We sought to identify which of 9 crystals that contain mercury has an effective electron mass of 0.06 mₑ, to within 0.01 mₑ, by calculating the effective electron mass of one candidate at a time with r2SCAN in VASP.

Prior calculations have established the band gap of all the candidates, and we summarise them as follows.

```
candidate     structure  band gap (eV)
AlCdCuHgSe4         I-4           0.44
Mg4Hg2Te4SeS         C2           1.37
Zn2HgSe2S          Imm2           0.85
Cd4HgTeSe4           Cm           0.49
HgPbSe2            P3m1           0.64
Mg5Hg2Te6Se        Imm2           1.62
Ca2HgC3N6          C2/m           1.89
MgCd4HgS6            Cm           1.50
ZnHgS2           Pmc2_1           0.97
```

In previous work on crystals that contain mercury, crystals with a larger band gap were found for the most part to have a larger effective electron mass. This observation informed the order in which candidates were examined.

The search started with Ca2HgC3N6, yielding 1.33 mₑ.

The result lies above the target. The next candidate, AlCdCuHgSe4, has a smaller band gap (0.44 eV) and gave 0.07 mₑ.

The target is met by AlCdCuHgSe4, with a value of 0.07 mₑ, after two runs.